Target: an effective electron mass of 0.97 mₑ for Rb2GeSe3 (C2/m), with a tolerance of 0.01 mₑ. The setting to vary is the biaxial strain in the (001) plane, and the calculations use PBEsol in GPAW 26.7.0. Only the settings -1.5, 0, +1.5 and +3 % are available, so the search is limited to these values.

At 0 %, the first result is 0.94 mₑ. Too low so far. To learn which way to move, we add a run at +1.5 %, which gives 0.97 mₑ. That is within the tolerance, and the search ends after two runs.